ScGa2In3N6 (C2/m): finding the strain along [001] under uniaxial stress for a given volume per atom

Search for the strain along [001] under uniaxial stress that brings the volume per atom of ScGa2In3N6 (C2/m) to 11.83 Å³, within 0.01 Å³. The values are calculated with MACE-MPA-0 in MACE 0.3.16. Runs can be made only at 0, +1, +2 and +3 %. Settings in between cannot be run.

At 0 %, the first run gives 11.65 Å³. Because stretching a crystal usually gives it more volume and the current value is too low, the next setting to try is +2 %. This yields 11.77 Å³. From the last two runs, a straight line puts the target at about +3.0 %. At +3 % the value is 11.83 Å³. This lies within the tolerance. The search ends.